## Finding the share of Se replaced by S at which TaSe2 (CdI2 type) reaches a given volume per atom

We want to find the share of Se replaced by S that brings the volume per atom of TaSe2 (CdI2 type) to 20.95 Å³, with a tolerance of 0.10 Å³, using PBE+D3(BJ) calculations in GPAW. We are restricted to the settings 0, 25, 50, 75 and 100 %, and no other runs can be performed.

A first calculation at 100 % yields 18.51 Å³.

The value from the first run, made at an extreme setting, is too low. Because no setting lies further out on that side, the search must turn toward the others, and the next run, with 50 %, gives 19.70 Å³.

Since the last step helped but fell short, we go on to 25 %, which gives 20.31 Å³.

That moved towards the target without reaching it, so the next run goes on to 0 % and yields 20.95 Å³.

The result lies within the tolerance, and the search for 20.95 Å³ is complete after four runs.

The following table brings the runs together in the order in which they were made, so the steps of the exercise can be followed at a glance.

| share replaced (%) | volume per atom (Å³) |
|---|---|
| 100 | 18.51 |
| 50 | 19.70 |
| 25 | 20.31 |
| 0 | 20.95 |